Which of 10 crystals of space group R3 has a band gap of 3.1 eV? A deviation of up to 0.2 eV is accepted. The band gap is computed with r2SCAN in VASP, for one crystal after another. Structure relaxation was done in a separate step with PBEsol. The table below gives the known mean atomic mass of each candidate.

| candidate | mean atomic mass (u) |
|---|---|
| Mg2TiSiO6 | 22.06 |
| ZnSnBi2O6 | 69.80 |
| Mg2TiSnO6 | 31.12 |
| Zn2GeSnO6 | 41.81 |
| AlGa2InO6 | 37.72 |
| TiGa3O6 | 35.30 |
| ScAl2SbO6 | 31.67 |
| LiTi2BiO6 | 40.76 |
| Ni4Si3Ge | 48.96 |
| Mg2TiGeO6 | 26.51 |

Earlier results for crystals of space group R3 show that those with a higher mean atomic mass mostly have a smaller band gap. This guides the choice of candidates.

Mg2TiSnO6 is calculated first. It gives 3.7 eV. The value exceeds the target. A crystal with a higher mean atomic mass is chosen next: AlGa2InO6, at 37.72 u. It gives 3.4 eV. Fitting a straight line to the last two results gives a mean atomic mass of about 44.32 u. Of the candidates left, Zn2GeSnO6 is closest, with 41.81 u. It yields 2.0 eV. A straight line through the last two results puts the target at a mean atomic mass of about 38.60 u. Among the remaining candidates, LiTi2BiO6 comes nearest, at 40.76 u. It gives 3.0 eV. This crystal is the one that was looked for. The search ends here.